Among 14 crystals of space group P4/mmm, we look for a density of 2.7 g/cm³, within 0.2 g/cm³, and run rev-vdW-DF2 in VASP on one candidate at a time.

We start from the mean atomic mass, which the table gives for each candidate.

```
candidate  mean atomic mass (u)
Ge2TeSe                    88.0
Sn2TeSe                   111.0
CsScBr2Cl                  74.6
MnSiF6                     24.6
Sc2BiIO4                   61.2
CrCdO2                     49.1
LuAl2InO6                  44.0
NiSiH6                     11.6
TiNbN2                     42.2
FePbCO2                    61.4
Pb2TeSe                   155.2
CaFeCO2                    28.0
Mg2ZnO3                    27.0
ZnO                        40.7
```

Earlier results for crystals of space group P4/mmm show that those with a higher mean atomic mass mostly have a higher density. This guides the choice of candidates. Our first calculation, on NiSiH6, returns 2.3 g/cm³. Since the value lies below the target, we choose a higher mean atomic mass and calculate MnSiF6 (24.6 u), which gives 2.8 g/cm³. With this result the search finds its crystal and stops after two runs.